The Debye temperature of crystals that contain nitrogen and the search for a target value

The aim was to find, among 10 crystals that contain nitrogen, a crystal with a Debye temperature of 840 K within 20 K. Calculations used r2SCAN in the unnamed code, one candidate after another.

For each candidate, the table gives the known mean atomic mass.

```
candidate  structure  mean atomic mass (u)
TaNbN2            Pc                    75
Ta3VN4         P-6m2                    81
Ca3GeN         Pm-3m                    41
TiNbCN        P4/mmm                    42
HfTi3N2         Amm2                    58
TaMoN            R3m                    97
Ta2VN3           P-6                    76
Sc3GaN4       P4/mmm                    33
Gd4BiSbN4     P4/mmm                   102
Hf3Si3N8         P-6                    52
```

The choice of candidates followed a trend from earlier results for crystals that contain nitrogen. In these, the Debye temperature mostly falls as the mean atomic mass rises.

Ta2VN3 was calculated first. It gives 587 K. To raise the result, we chose Hf3Si3N8, whose mean atomic mass is lower (52 u). This gives 378 K. The result for Hf3Si3N8 moved away from the target, against the rule of thumb. The mean atomic mass is not all that counts. To raise the result, we chose Sc3GaN4, whose mean atomic mass is lower (33 u). This gives 830 K. Its value matches 840 K within the tolerance, so this crystal is the one we looked for.